Matching a set substitution energy within tellurium-doped crystals

For 10 tellurium-doped crystals, the question is which one has a substitution energy of 0.650 eV, give or take 0.100 eV. The substitution energy of each candidate is calculated in turn with r2SCAN in GPAW. For each candidate, the distance to the site's neighbours is already known from earlier calculations:

| candidate | crystal structure | defect | mean distance to neighbours (Å) |
|---|---|---|---|
| CaF2 | fluorite | Te-doped, cell of 24 atoms | 2.540 |
| SrLiSb | Pnma | Te-doped, cell of 24 atoms | 3.338 |
| MgHgSe2 | P6_3mc | Te-doped, cell of 32 atoms | 2.758 |
| TlCl | Cmcm | Te-doped, cell of 24 atoms | 3.265 |
| AlCuSe2 | I-42d | Te-doped, cell of 32 atoms | 2.559 |
| PdSe2 | Pa-3 | Te-doped, cell of 24 atoms | 2.638 |
| TiSn3S8 | R-3m | Te-doped, cell of 24 atoms | 2.876 |
| Ir2P | antifluorite | Te-doped, cell of 24 atoms | 2.535 |
| Zn2PBr | P3m1 | Te-doped, cell of 36 atoms | 2.614 |
| Al3AsPN | P3m1 | Te-doped, cell of 24 atoms | 2.605 |

Within tellurium-doped crystals, earlier results point to a lower substitution energy for those with a larger distance to the site's neighbours, in most cases. This serves as a guide in the search. First in line is Te-doped PdSe2, with a substitution energy of 0.020 eV. Too low. The search turns to Te-doped AlCuSe2, whose distance to the site's neighbours of 2.559 Å is smaller, and finds 0.818 eV. A straight line through the last two results puts the target at a distance to the site's neighbours of about 2.576 Å. Of the remaining candidates, Te-doped Al3AsPN comes nearest (2.605 Å), and it gives 1.772 eV. The result for Te-doped Al3AsPN moved away from the target, against the rule of thumb, so distance to the site's neighbours is not all that counts. The search goes on. Since the value is above the target, a candidate with a larger distance to the site's neighbours is chosen: Te-doped Zn2PBr, at 2.614 Å. Its result is 0.656 eV. This crystal is the one that was looked for, found after four runs.